Which of 12 crystals of two elements has a band gap of 5.9 eV within 0.3 eV? Candidates are calculated one at a time with GLLB-SC in GPAW. The crystal structures were relaxed beforehand with a different method, PBEsol. Each candidate's mean atomic mass is available in advance, as listed:

| candidate | structure | mean atomic mass (u) |
|---|---|---|
| TiO2 | P4_2/nmc | 26.6 |
| ZnO | zinc blende | 40.7 |
| LiC | Immm | 9.5 |
| SiGe | Imm2 | 50.4 |
| Si9Ge | I-4 | 32.5 |
| K2O | antifluorite | 31.4 |
| CdSe | zinc blende | 95.7 |
| ZrSe2 | Pca2_1 | 83.1 |
| SiGe5 | Imm2 | 65.2 |
| MgS | zinc blende | 28.2 |
| GaF3 | R-3c | 31.7 |
| SiO2 | P3_121 | 20.0 |

Earlier results for crystals of two elements show that a higher mean atomic mass mostly goes with a smaller band gap. This guides the choice among crystals of two elements.

1. Candidate 1: Si9Ge. Result: 1.0 eV.
2. The result is below the target, so the next candidate has a lower mean atomic mass: LiC, at 9.5 u. It gives 5.8 eV.

This crystal satisfies the requirement, so no further candidates are checked. Total: two runs.